**Search among crystals of space group R3c for a set elastic constant C11**

The aim is to find, among 11 crystals of space group R3c, one with an elastic constant C11 of 274.17 GPa to within 10.00 GPa. Each candidate is calculated in turn with MACE-MPA-0+D3(BJ) in MACE. Earlier calculations already provide the mean nearest-neighbour distance for every candidate, listed here.

| candidate | mean nearest-neighbour distance (Å) |
|---|---|
| ScGaO3 | 1.97 |
| LiNbS3 | 2.35 |
| NbCuS3 | 2.30 |
| ZrZnO3 | 2.02 |
| AlInO3 | 1.94 |
| MgTiO3 | 1.89 |
| LiNbO3 | 1.93 |
| ScInO3 | 2.08 |
| NaNbS3 | 2.39 |
| NaBiO3 | 2.14 |
| ScAlO3 | 1.92 |

The choice is guided by earlier results for crystals of space group R3c: where the mean nearest-neighbour distance is larger, the elastic constant C11 is mostly lower. The calculation for ScGaO3, the first candidate, yields an elastic constant C11 of 319.48 GPa. To bring the value down, the next candidate has a larger mean nearest-neighbour distance. This is ZrZnO3 at 2.02 Å, giving 269.50 GPa. This is within the tolerance, so this crystal is the one sought.